**Searching crystals that contain cobalt for a wanted formation energy**

Among 12 crystals that contain cobalt, I'm looking for one whose formation energy comes to 0.326 eV/atom, within 0.030 eV/atom. Method: PBE in GPAW, one candidate per run. For reference, the mean atomic mass of each candidate, known beforehand:

| candidate | mean atomic mass (u) |
|---|---|
| Co2NiSi6 (I4/mmm) | 38.34 |
| Co4GePb (P-6m2) | 85.93 |
| Co3Cu (Cu3Au type) | 60.09 |
| MnFeCo6 (P4/mmm) | 58.05 |
| MnCoNiGe (F-43m) | 61.30 |
| TiCo2MoSi2 (Pmn2_1) | 52.98 |
| GaInCo2Cu2 (P-6m2) | 71.58 |
| CoRh (Fd-3m) | 80.92 |
| CoAuGe2 (Pmn2_1) | 100.29 |
| MnFeCo2 (P2/m) | 57.16 |
| Ti3Co3SiGe2 (P-62m) | 54.86 |
| Cd3CoSe2S2 (Amm2) | 77.28 |

Among crystals that contain cobalt, a higher mean atomic mass has mostly gone with a higher formation energy in earlier results, so the search uses that as a guide.

The first run is for MnFeCo2: 0.063 eV/atom.

That's too low, so next is a crystal with a higher mean atomic mass: GaInCo2Cu2, at 71.58 u. It gives 0.094 eV/atom.

The result is below the target, so the next candidate should have a higher mean atomic mass. Co4GePb has 85.93 u and comes out at 0.331 eV/atom.

So this crystal is the one, and no further candidates need checking.